### Which biaxial strain in the (10-10) plane gives In4Se3S3 (R32) the required mean nearest-neighbour distance

We search for the biaxial strain in the (10-10) plane that brings the mean nearest-neighbour distance of In4Se3S3 (R32) to 2.597 Å within 0.003 Å, using PET-MAD-S 1.6 in UPET 0.3.1. The available runs cover -3.6, -2.4, -1.2 and 0 % and no settings in between.

The search begins at 0 %, which gives 2.632 Å. The current result is too high, and stretching a crystal usually moves its atoms apart. The search therefore tries -1.2 % next and obtains 2.614 Å. A linear estimate from the last two results points to roughly -2.3 %, so the next run goes to -2.4 %, the closest available setting, and returns 2.597 Å. That result meets the tolerance, and the search ends after three runs.